The strain along [11-20] under uniaxial stress at which GaN (wurtzite) reaches a target transverse strain

The transverse strain of GaN (wurtzite) is calculated at several values of strain along [11-20] under uniaxial stress with PBE in SIESTA 5.4.2, until it reaches -0.10 % to within 0.02 %. Calculations are available only at -1, -0.5, +0.5 and +1 %.

At +1 %, the first calculation gives -0.22 %.

At this stage the result is too low. It is known that a crystal that is stretched in one direction usually shrinks across it, so the search moved to +0.5 %, which gave -0.11 %.

The target is met at +0.5 %, where the value is -0.11 %. The search took two runs.